We sought to identify which of 14 crystals that contain antimony has a maximum atomic spin moment of 3.633 μB, to within 0.080 μB, by calculating the maximum atomic spin moment of one candidate at a time with PBEsol in VASP. Prior to these calculations, all structures were relaxed with PBE.

Prior calculations have established the density of states near the Fermi level of all the candidates, and we summarise them as follows.

```
candidate       structure  DOS within 0.2 eV of the Fermi level (states/eV per atom)
Mn2SbAs             P-6m2                                                       0.59
Ca2VSbO6             I4/m                                                       0.49
CeTi2Ge2Sb           P4mm                                                       1.94
Hf2Ta3MnSb2            Pm                                                       0.72
Mn2BiSb             P-6m2                                                       0.55
Mn2CdSb             P-6m2                                                       0.89
Mn2PbSb             P-6m2                                                       0.55
Mn2CoCuSb2            R3m                                                       0.28
Mn2CoPdSb2            R3m                                                       0.47
CrSbPO             P4/nmm                                                       0.48
Mn2CoAgSb2            R3m                                                       0.34
MnNiSb       half-Heusler                                                       0.25
Mn2CoAuSb2            R3m                                                       0.33
MnCrAlSb             P2_1                                                       0.77
```

In previous work on crystals that contain antimony, crystals with a higher density of states near the Fermi level were found for the most part to have a smaller maximum atomic spin moment. This observation informed the order in which candidates were examined.

The search started with Mn2CoAgSb2, yielding 3.808 μB.

With the result above the target, the search moved to Mn2CoPdSb2, whose density of states near the Fermi level is higher at 0.47 states/eV per atom, and obtained 3.635 μB.

As the value lies within the tolerance, this is the crystal sought, found after two runs.